# Picking a crystal with a given density from crystals that contain carbon

Goal: among 11 crystals that contain carbon, find one whose density is 7.3 g/cm³, allowing 0.3 g/cm³ either way. We run PET-MAD-S 1.6 in UPET 0.3.1 for one candidate at a time.

For each candidate the mean atomic mass is already available:

```
candidate            mean atomic mass (u)
ZrW2C3 (P-3m1)                         82
SiSn3C (R3m)                           79
Ti2Mo2CN3 (Pmm2)                       43
V2SiC (R-3m)                           35
Si5C7 (C2)                             19
SiSnC2 (P6_3mc)                        43
TaNbCN (R-3m)                          75
Si9GeC4 (Cm)                           27
Ti4CN3 (C2/m)                          31
Sn2C (antifluorite)                    83
TiTaAlC (P6_3mc)                       67
```

Among crystals that contain carbon, a higher mean atomic mass has mostly gone together with a higher density in earlier results, which helps guide the choice here.

1. First up is Si9GeC4, with a density of 3.2 g/cm³.
2. That is too low, so we pick a crystal with a higher mean atomic mass next: TiTaAlC, whose mean atomic mass is 67 u. It gives 8.0 g/cm³.
3. That is too high, so we pick a crystal with a lower mean atomic mass next: Ti2Mo2CN3, whose mean atomic mass is 43 u. It gives 7.2 g/cm³.

This is close enough to the target of 7.3 g/cm³, so the search ends with this crystal after three runs.